One of 9 crystals that contain cobalt is to be found whose Fermi velocity is 1.909 ×10⁵ m/s, to within 0.030 ×10⁵ m/s. BLYP calculations in SIESTA treat one candidate at a time.

Known mean nearest-neighbour distances of the candidates, from earlier calculations:

| candidate | structure | mean nearest-neighbour distance (Å) |
|---|---|---|
| CoAgO2 | P4/mmm | 2.234 |
| CoRu3 | Pmm2 | 2.635 |
| CoNi | NiAs type | 2.508 |
| Co3Pd | C2/m | 2.520 |
| AlCo3 | Immm | 2.490 |
| TiCo | CsCl type | 2.611 |
| CoRu | CsCl type | 2.577 |
| CoCu | NiAs type | 2.521 |
| Co3Cu | C2/m | 2.502 |

Since earlier results for crystals that contain cobalt mostly pair a larger mean nearest-neighbour distance with a higher Fermi velocity, the search is guided by the mean nearest-neighbour distance. Starting with CoCu, the calculation gives 3.289 ×10⁵ m/s. Since the value is too high, the next candidate has a smaller mean nearest-neighbour distance: CoAgO2, with 2.234 Å. Result: 1.894 ×10⁵ m/s. This matches the target of 1.909 ×10⁵ m/s, so this crystal is the one sought. The search ends after two runs.